Identification of a crystal with the required Debye temperature among crystals with the rock-salt structure

Among 10 crystals with the rock-salt structure, one with a Debye temperature of 947.52 K within 30.00 K is searched for. Each candidate is calculated in turn with optB88-vdW using CP2K.

The mean atomic mass, already known for each candidate, is listed below.

| candidate | mean atomic mass (u) |
|---|---|
| InN | 64 |
| HfN | 96 |
| TiN | 31 |
| PbSe | 143 |
| NbC | 52 |
| ZnS | 49 |
| TiC | 30 |
| VC | 31 |
| LuS | 104 |
| ZrN | 53 |

For crystals with the rock-salt structure, earlier calculations indicate that the Debye temperature is mostly lower where the mean atomic mass is higher. Candidates are selected with this in mind.

1. The first candidate is NbC, with a Debye temperature of 743.11 K.
2. Since the value is too low, TiC is calculated next for its lower mean atomic mass of 30 u. The result is 925.85 K.

This matches 947.52 K within the tolerance, so the search is concluded with this crystal.